The question addressed here is which thickness of a film with (010) faces gives CaCl2 (Pnnm) an electron affinity of 2.191 eV, with a tolerance of 0.010 eV. The answer is obtained from r2SCAN+D3(BJ) calculations in VASP 6.6.1. The crystal structures used in these calculations had previously been relaxed with r2SCAN. The set of admissible settings is restricted to 6.5, 9.7, 13 and 16.2 Å.

Starting at 13 Å, the value obtained is 2.220 eV. The value exceeds the target, but one run alone does not indicate the direction of change. A second calculation at 16.2 Å gives 2.276 eV. The change moved away from the target. The search therefore turns to the opposite side, at 6.5 Å, which gives 2.075 eV. Since the results at 6.5 Å and 13 Å bracket the target, a run at the intermediate setting 9.7 Å follows, yielding 2.188 eV. This value agrees with the target of 2.191 eV within the tolerance, so no further run is required.